Among 12 crystals of three elements, which one has a minimum optical phonon frequency of 99 cm⁻¹ to within 4 cm⁻¹? I find out by calculating candidates one by one with PBEsol, in VASP 6.6.1. For each candidate, the table gives its bulk modulus from earlier calculations.

| candidate | bulk modulus (GPa) |
|---|---|
| Nb2CN (P4/mmm) | 328.5 |
| LuYO3 (P-3m1) | 160.5 |
| HfInAu2 (Heusler) | 148.8 |
| Al5GaN6 (R3) | 200.2 |
| Al2GaN3 (P3m1) | 197.7 |
| CuAuSn2 (P-3m1) | 92.5 |
| Ta2AlCu (Pmmm) | 182.4 |
| MgTiPt2 (P4/mmm) | 159.4 |
| LiFePt2 (P4/mmm) | 176.8 |
| BaHI (P4/nmm) | 29.4 |
| ZrHf2C3 (I4/mmm) | 248.6 |
| K2NiO2 (I4/mmm) | 32.0 |

For crystals of three elements, earlier results show that a higher minimum optical phonon frequency mostly comes with a higher bulk modulus. This guides my choice among the candidates. The first candidate is Nb2CN, and its minimum optical phonon frequency comes out as 162 cm⁻¹. That is too high, so I turn to a crystal with a lower bulk modulus: Al5GaN6, whose bulk modulus is 200.2 GPa. It gives 199 cm⁻¹. This goes against the rule: Al5GaN6 lies further from the target than before. So bulk modulus alone does not settle the matter, and I continue. Since the result lies above the target, I choose a candidate with a lower bulk modulus. It is BaHI (29.4 GPa), and the result is 63 cm⁻¹. A linear estimate from the last two results places the target near a bulk modulus of 74.6 GPa. The closest remaining candidate is CuAuSn2 (92.5 GPa). It gives 86 cm⁻¹. Drawing a straight line through the two latest results, I expect the target at a bulk modulus of roughly 128.2 GPa. Among those left, HfInAu2, at 148.8 GPa, is nearest, and I obtain 86 cm⁻¹. The result stays under the target, so the next candidate should have a higher bulk modulus. For LiFePt2, with 176.8 GPa, I get 101 cm⁻¹. This crystal fits 99 cm⁻¹, and it ends the search after six runs.